We searched for the biaxial strain in the (11-20) plane that brought the minimum direct gap of GaInO3 (R32) to 1.665 eV, within 0.004 eV, using PBE calculations in Quantum ESPRESSO 7.5. Calculations were possible only at -1.5, -1, -0.5 and 0 %, so the search was restricted to these settings.

We started at 0 %, which gave 1.606 eV.

The first result, obtained at the end of the available range, was too low. Only one direction was left to search, and -1 % was tried next. It gave 1.665 eV.

With this result inside the tolerance, the search was complete after two runs.